## Finding the pressure at which B6AsN5 (R32) has a given band gap

Find the pressure for which the band gap of B6AsN5 (R32) equals 2.35 eV, within 0.01 eV. The calculations use HSE06@PBE and run in GPAW 26.7.0. The structures used here come from an earlier relaxation with rev-vdW-DF2. The allowed settings are 0, 1.5, 3 and 4.5 GPa. We cannot run a calculation at any other setting.

We start at 0 GPa. The result is 2.41 eV.
The first run used a setting at one end of the range, and its value is too high. Only settings on one side remain. The next run uses 3 GPa. It gives 2.32 eV.
A linear estimate from the last two runs gives about 2.0 GPa. The nearest available setting is 1.5 GPa. There we get 2.36 eV.
This is within the tolerance, so the search ends.